Which of 12 crystals that contain selenium has a minimum direct gap of 0.905 eV, within 0.060 eV? To answer this, the candidates are calculated one at a time with r2SCAN in GPAW. The following table collects known values. It lists the formation energy of each candidate, as found in earlier calculations.

```
candidate,formation energy (eV/atom)
BeAg2SnSe4 (I-4),-0.450
CdHgTeSe (Pmm2),-0.442
Sn4Pb2Se5S (Cm),-0.493
TiGeSn2Se4S4 (C2),-0.587
ZnPb3Se2S2 (Cm),-0.599
Cd4Te3Se (Cm),-0.598
Zn2Pb3Se2S3 (Cm),-0.683
Zn4TeSeS2 (Cm),-0.808
Pb3TeSe2 (C2/c),-0.601
Ca2TeSe (R3m),-1.803
Zn3Cd3Te5Se (P3m1),-0.561
HgCdSe2 (P-4m2),-0.516
```

For crystals that contain selenium, a higher formation energy mostly goes with a smaller minimum direct gap. The search uses this as a guide.

The first candidate is Ca2TeSe. Its minimum direct gap comes out as 3.068 eV.

Since this is too high, Zn4TeSeS2 is chosen next. Its formation energy, -0.808 eV/atom, is higher. It gives 1.478 eV.

A linear estimate from the last two results places the target near a formation energy of -0.449 eV/atom. The closest remaining candidate is BeAg2SnSe4 (-0.450 eV/atom). It gives 0.848 eV.

That matches the target. No further crystal needs to be checked.